Biaxial strain in the (001) plane required for a target volume per atom in CdCu2GeSe4 (I-42m)

The question considered is which biaxial strain in the (001) plane brings the volume per atom of CdCu2GeSe4 (I-42m) to 22.077 Å³, with a tolerance of 0.030 Å³. It is answered by PBEsol+U calculations in VASP. The search is restricted to the computed settings, namely -3.6, -2.4, -1.2 and 0 %.

Starting at 0 %, the value obtained is 22.674 Å³. As stretching a crystal usually gives it more volume, and the value obtained so far was too high, the search continued with -2.4 %. The result was 22.291 Å³. A straight line through the last two runs reaches the target at about -3.7 %. The nearest available setting is -3.6 %, which gives 22.082 Å³. The result is close enough to 22.077 Å³, so no further runs are needed. The search took three runs.